## Finding the right share of Ag replaced by Ni for the lattice parameter a of Al3Ag2 (P-3m1)

Our aim was to tune the share of Ag replaced by Ni until the lattice parameter a of Al3Ag2 (P-3m1) came within 0.0200 Å of 4.2197 Å. All runs were done in VASP 6.6.1 with PBE. Our choice was restricted to the settings we could actually run, which were 0, 25, 50, 75 and 100 %.

We started at 0 % and got 4.3966 Å. The value from the first run, at the extreme setting, was too high. With only one direction left to go, we moved on to 25 %. This run gave 4.3211 Å. From a straight line through the last two runs we expect the target at about 59 %. The nearest setting is 50 %, giving 4.2199 Å. We stopped here, since this result is within the tolerance. In total the search took three runs.